Goal: find the biaxial strain in the (0001) plane at which the density of Hf3V2N5 (R-3m) reaches 11.226 g/cm³, within 0.020 g/cm³. Calculated with PBEsol in VASP. Settings are limited to 0, +1, +2 and +3 %. Other values cannot be run.

Initial setting 0 %. Got 11.486 g/cm³. The result is too high. From physics, stretching a crystal usually lowers its density. So the search goes to +1 %. It gives 11.358 g/cm³.

By a straight line through the last two points, the target lies at about +2.0 %. The run at +2 %, the closest setting available, gives 11.233 g/cm³. Close enough to 11.226 g/cm³. Search done after three runs.